For TiSi2O6 (C2), the density should reach 2.55 g/cm³, within 0.01 g/cm³. The biaxial strain in the (100) plane needed is found with PBEsol in VASP. Calculations are available only at -1, -0.5, 0, +0.5 and +1 %.

The first run, at 0 %, gives 2.50 g/cm³.

-1 % comes next and gives 2.55 g/cm³. It was chosen because the value so far is too low and stretching a crystal usually lowers its density. The result is within the tolerance, and no further run is needed.